Using PBEsol in VASP 6.6.1, I searched for the strain along [0001] under uniaxial stress at which Al2GaInO6 (R3) has a density of 5.679 g/cm³, within 0.008 g/cm³. The available runs are at -2.4, -1.2, 0, +1.2 and +2.4 %, and computing at any other setting was not possible.

The first run, at 0 %, gives 5.720 g/cm³.

Here the physics helps: stretching a crystal usually lowers its density. With the current value too high, the search moves to +1.2 %, giving 5.678 g/cm³.

That matches 5.679 g/cm³ within tolerance, so the search is done.

By interpolation between the runs, the setting for exactly 5.679 g/cm³ is near +1.17 %.